## Searching crystals that contain phosphorus for a target transverse speed of sound

The aim is to identify one of 10 crystals that contain phosphorus with a transverse speed of sound of 3.09 km/s, accurate to 0.06 km/s, and SevenNet-l3i5 calculations in SevenNet 0.13.0 are carried out candidate by candidate. The table below lists the mean nearest-neighbour distance of each candidate, taken from earlier calculations.

```
candidate           mean nearest-neighbour distance (Å)
Ga3AsPN (P3m1)                                     2.20
Th4As3PTe4 (I-42m)                                 3.07
AlIn2P2N (Imm2)                                    2.28
Li2NbPO6 (R3)                                      1.83
Ga4Sb2AsP (R3m)                                    2.50
Al2SbP (P-4m2)                                     2.50
B6Sb3AsP2 (P31m)                                   2.07
Ti2NbP2C (P3m1)                                    2.34
BaTaPO2 (P4/mmm)                                   2.35
AlGa2P2N (Imm2)                                    2.17
```

The choice of candidates was guided by earlier results for crystals that contain phosphorus, in which a larger mean nearest-neighbour distance is mostly accompanied by a lower transverse speed of sound. Ga4Sb2AsP is taken as the first candidate and yields 2.20 km/s. As the result falls short of the target, the search turns to a crystal with a smaller mean nearest-neighbour distance, namely B6Sb3AsP2 (2.07 Å), and obtains 3.78 km/s. On a linear estimate from the two latest results, the target corresponds to a mean nearest-neighbour distance of roughly 2.26 Å, so AlIn2P2N (2.28 Å), the closest of those left, is calculated next and yields 2.54 km/s. A straight line through the last two points indicates a mean nearest-neighbour distance of about 2.19 Å, and Ga3AsPN, whose mean nearest-neighbour distance of 2.20 Å is the nearest among the rest, returns 2.53 km/s. With Ga3AsPN the search moves away from the target, which indicates that the mean nearest-neighbour distance alone does not decide the outcome. As the result falls short of the target, the search turns to a crystal with a smaller mean nearest-neighbour distance, namely AlGa2P2N (2.17 Å), and obtains 3.14 km/s. As this result meets the target within the tolerance, this crystal is the one being looked for, and the search was complete after five runs.